SiO2 (rutile): reaching a target volume per atom by varying the share of Si replaced by Hf

Which share of Si replaced by Hf gives SiO2 (rutile) a volume per atom of 12.135 Å³? A result within 0.300 Å³ counts as a hit. Runs are made with MACE-MPA-0 in MACE. The calculations can be done only at 0, 25, 50, 75 and 100 %.

We start at 100 %. The result is 12.737 Å³.

The first run sits at one end of the available settings. Its value is too high. Settings on one side remain to be tried. Next comes 75 %, with a result of 11.464 Å³. The target, 12.135 Å³, falls between the results for 75 % and 100 %. No setting lies between these two. Neither result is close enough. The best available is 100 %, which gives 12.737 Å³. Linear interpolation puts the target at about 88 %.